To find the biaxial strain in the (0001) plane giving Al3InN4 (P3m1) a mean nearest-neighbour distance of 1.904 Å (tolerance 0.001 Å), a series of PET-MAD-S 1.6 calculations was run in UPET. Calculations are available only at the following settings: -2, -1, 0, +1 and +2 %.

Run 1 at 0 % gives 1.913 Å. So far the value is too high. It is known that stretching a crystal usually moves its atoms apart. The next setting is therefore -1 %, which gives 1.909 Å. The linear estimate is -2.3 %. The next run is therefore at -2 %, and it gives 1.904 Å. The deviation from the target is within the tolerance, which ends the search.